The biaxial strain in the plane normal to [001] that gives MoSi2 (I4/mmm) a chosen volume per atom

For MoSi2 (I4/mmm), the volume per atom depends on biaxial strain in the plane normal to [001]. The aim is a value of 13.68 Å³, within 0.04 Å³. The calculations are done with PBE in the unnamed plane-wave code. The settings at which a calculation may be performed are restricted to -3, -2.5, -2, -0.5, 0, +0.5, +1 and +2 %.

The search begins at 0 %. There the value is 13.58 Å³. So far the result was too low. It is known that stretching a crystal usually gives it more volume. That pointed to +2 % as the next setting. The run gave 14.04 Å³. Draw a straight line through the last two results. It meets the target near +0.43 %. The closest setting is +0.5 %, which gives 13.69 Å³. The target is 13.68 Å³, and this is within the tolerance. We stop here.

The table shows each run in turn. The first row is the first run made.

\begin{tabular}{lr}
\hline
strain (\%) & volume per atom (Å³) \\
\hline
0 & 13.58 \\
2 & 14.04 \\
0.5 & 13.69 \\
\hline
\end{tabular}